Progress report: searching crystals that contain indium for a given mean nearest-neighbour distance

Among 15 crystals that contain indium, I am looking for one with a mean nearest-neighbour distance of 2.1981 Å, within 0.0200 Å. I calculate the mean nearest-neighbour distance one candidate at a time with PBEsol in GPAW 26.7.0. The mean atomic mass of each candidate is already known and is listed below.

| candidate | structure | mean atomic mass (u) |
|---|---|---|
| LiInSi | half-Heusler | 49.9 |
| Rb2KInF6 | Fm-3m | 43.9 |
| In3Ni2 | P-3m1 | 92.4 |
| Zn4In2CuAgSe8 | Amm2 | 80.9 |
| LiInS2 | P3m1 | 46.5 |
| ZnIn2Se4 | I-4 | 87.3 |
| AlIn4As5 | Imm2 | 86.1 |
| InAgAu2 | Pmm2 | 154.2 |
| CaInAsSe | R3m | 77.2 |
| Ga2InAs3 | C222_1 | 79.8 |
| KInP2S7 | C2 | 40.0 |
| In2NiSn | Heusler | 101.8 |
| ZnIn2SnP4 | Amm2 | 67.2 |
| In3Au2Pd | P3m1 | 140.8 |
| In3As2P | P6_3mc | 87.5 |

For crystals that contain indium, the mean nearest-neighbour distance is mostly larger where the mean atomic mass is higher, according to earlier results. This guided my choice.

First I calculated In3As2P, and the mean nearest-neighbour distance is 2.5868 Å. Above target, so the next candidate is KInP2S7, with a lower mean atomic mass of 40.0 u. It gives 2.2059 Å. With this result, I have found the crystal I was looking for, after two runs.